Here we search for the biaxial strain in the (010) plane that gives Ni5PtSi4Ge2 (Pm) a mean nearest-neighbour distance of 2.340 Å, to within 0.003 Å. The calculations are done with MACE-MPA-0, using MACE 0.3.16. It helps to know from the start that runs are possible only at -1.5, 0, +1.5 and +3 % and at no setting in between.

We begin at 0 %. This first run gives 2.369 Å. At this point the result is too high. Here a basic fact helps us: stretching a crystal usually moves its atoms apart. Following it, we choose −1.5 % for the next run and obtain 2.340 Å. We have reached 2.340 Å within the tolerance, and the search ends here.